Which of 9 crystals of two elements reaches a volume per atom of 58.8 Å³? A deviation of up to 2.0 Å³ is accepted. The candidates are calculated one after the other, using r2SCAN in the unnamed plane-wave code. The mean atomic mass is available for all candidates. The table shows it.

| candidate | structure | mean atomic mass (u) |
|---|---|---|
| SiC | P6_3mc | 20.0 |
| SnSe | P6/mmm | 98.8 |
| CsH | CsCl type | 67.0 |
| Mg2C3 | C2/m | 16.9 |
| BaTe | zinc blende | 132.5 |
| TiSi3 | Cu3Au type | 33.0 |
| SnO2 | R3m | 50.2 |
| CsI | rock salt | 129.9 |
| AsN | CsCl type | 44.5 |

Earlier results cover crystals of two elements. Within this group, the volume per atom is mostly larger when the mean atomic mass is higher. This trend guides the next choice.

The search starts with SnO2. The calculated volume per atom is 13.0 Å³. Since the value is too low, BaTe follows. Its mean atomic mass of 132.5 u is higher. The calculation gives 60.0 Å³. The tolerance is met. This crystal is the result of the search.